This section searches 13 crystals of space group P3m1 that contain arsenic for one whose minimum direct gap is 1.20 eV, within 0.09 eV. Each candidate is calculated separately with HSE06 in VASP.

The candidates and their known mean atomic mass are listed below.

| candidate | mean atomic mass (u) |
|---|---|
| Al2Ga4As3P3 | 54 |
| Mg4ZnHgAs4 | 66 |
| Al6SbAs4P | 51 |
| Al2SbAs | 63 |
| Ga6SbAs4P | 73 |
| In4AsP3 | 78 |
| BaMg2AsP | 58 |
| GaInAs2 | 84 |
| Al5InAs6 | 58 |
| Al3Ga2InAs6 | 65 |
| CaMg2AsP | 39 |
| GaAlAs2 | 62 |
| SrMg2AsP | 48 |

Earlier results for crystals of space group P3m1 that contain arsenic show that a higher mean atomic mass mostly goes with a smaller minimum direct gap. This tendency guided the choice of candidates.

1. The first candidate is Mg4ZnHgAs4, with a calculated minimum direct gap of 0.82 eV.
2. To raise the result, a candidate with a lower mean atomic mass is selected: BaMg2AsP (58 u), giving 2.43 eV.
3. The result lies above the target, so Al3Ga2InAs6, whose mean atomic mass is higher at 65 u, is calculated next. It yields 1.22 eV.

This crystal is therefore the one sought.